The aim is a strain normal to the plane of 1.4 % (tolerance 0.2 %) for Li2GaPt (F-43m), to be reached by varying the biaxial strain in the (110) plane. Calculations use PBEsol in VASP 6.6.1. Calculations are available only at -3, -1.5, +1.5 and +3 %.

At +3 %, the initial calculation yields -2.2 %. -1.5 % is chosen next because the value is too low and a crystal that is stretched in a plane usually gets thinner across it. This run gives 1.0 %. The result moved toward the target without reaching it. A run further on, at -3 %, returns 2.0 %. The target of 1.4 % lies between the results for the neighbouring settings -3 % and -1.5 %, but neither is within the tolerance. The closest is -1.5 %, with 1.0 %. Linear interpolation between the two places the target at about -2.1 %.

All runs described above are listed below in the order performed.

```
strain (%)  normal strain (%)
3                        -2.2
-1.5                      1.0
-3                        2.0
```